The aim here is to find the thickness of a film with (100) faces at which SrCu2SiS4 (I-42m) has an ionisation energy of 5.711 eV, to within 0.001 eV, using HSE06 in the unnamed code. Runs are only possible at the following settings: 6.1, 9.2, 12.3 and 15.3 Å.

We start at 6.1 Å, which gives 5.714 eV. With the first run already at an end of the range and its value too high, there was just one direction left to go. Moving that way to 12.3 Å gave 5.596 eV.

Since the results at 6.1 Å and 12.3 Å bracket the target, the next run is at 9.2 Å, in between. It yields 5.711 eV. Since this lies within the tolerance, no further runs are needed.